At which biaxial strain in the (0001) plane does the volume per atom of LaYAl2O6 (R32) reach 10.54 Å³, give or take 0.02 Å³? Calculations with LAK in VASP can answer that. The possible settings are -1.5, -1, -0.5 and 0 %. Runs at other values are not an option.

The search opens at 0 %, with a result of 10.75 Å³. The value so far is too high. Since stretching a crystal usually gives it more volume, the next setting to try is -0.5 %, which gives 10.67 Å³.

A linear estimate from the last two runs points to about -1.31 %. The nearest setting we can use is -1.5 %, and it gives 10.51 Å³. Since the runs at -1.5 % and -0.5 % bracket the target, we try -1 %, which lies between them, and get 10.59 Å³. Neither -1.5 % nor -1 % works. These neighbouring settings give results on either side of the target of 10.54 Å³, but both fall outside the tolerance. The best we can do is -1.5 %, which gives 10.51 Å³, while a straight line between the two results crosses the target at about -1.31 %.

All of the runs mentioned so far are collected below, in the order they were done.

| strain (%) | volume per atom (Å³) |
|---|---|
| 0 | 10.75 |
| -0.5 | 10.67 |
| -1.5 | 10.51 |
| -1 | 10.59 |